Which of 10 films that contain oxygen has an electron affinity of 6.2 eV, to within 0.2 eV? The electron affinity is obtained candidate by candidate from PBEsol calculations in Quantum ESPRESSO 7.5.

From earlier calculations, the candidates have the following values of mean nearest-neighbour distance.

| candidate | crystal structure | film | mean nearest-neighbour distance (Å) |
|---|---|---|---|
| Sc2SnO5(001) | – | 10 Å, O at the surface | 1.988 |
| Y2O3(0001) | R-3c | 12.4 Å | 2.171 |
| WO3(11-20) | P6/mmm | 12.3 Å | 1.822 |
| SnSiO4(010) | Cmmm | 9.7 Å | 1.848 |
| Zn2SO(110) | P4/mmm | 7.1 Å | 2.180 |
| BaSrHf2O6(100) | I-42m | 8.7 Å | 2.122 |
| La3YO6(010) | Cm | 5.8 Å | 2.239 |
| BaSr4O5(010) | Immm | 7.8 Å | 2.529 |
| Mg2CdO3(010) | Immm | 4.4 Å | 2.150 |
| TiGeO4(010) | Cmmm | 6.4 Å | 1.842 |

In earlier work on films that contain oxygen, crystals with a larger mean nearest-neighbour distance were mostly found to have a smaller electron affinity. The search uses this tendency to select candidates.

Sc2SnO5(001) is taken first and gives 2.1 eV. Since the result is too low, WO3(11-20) is chosen next for its smaller mean nearest-neighbour distance (1.822 Å). Its calculation yields 6.3 eV. This crystal is therefore the one sought, and the search ends.